Which of 13 crystals that contain gallium has a band gap of 2.6 eV, within 0.1 eV? The band gap is calculated for one candidate at a time, with WC in FLEUR. Before these calculations, the structures were relaxed with PBEsol. For every candidate, the mean atomic mass is already available:

```
candidate   structure  mean atomic mass (u)
Ga2InBiO6       P-3m1                  55.9
GaFe3        P6_3/mmc                  59.3
AlGaSbAs   I2_12_12_1                  73.3
YGaO3            R-3c                  41.3
GaInAsN          P3m1                  68.4
YScGa2N4         R-3m                  41.2
TiGaRu2        P4/mmm                  79.9
Ga3Pt2          P-3m1                 119.9
GaIn2As3         P3m1                  87.4
Al2GaInO6       P-3m1                  33.5
AlGaO3           C2/m                  28.9
Al2GaN3        I4/mmm                  27.6
ZrTa2Ga9         C2/m                  90.1
```

Earlier results for crystals that contain gallium help here. In these, the band gap is mostly smaller when the mean atomic mass is higher.

1. First candidate: Ga2InBiO6. Result: 0.8 eV.
2. The result is below the target. We pick a crystal with a lower mean atomic mass. This is Al2GaN3, at 27.6 u. It gives 2.5 eV.

So this is the crystal we wanted. It meets 2.6 eV.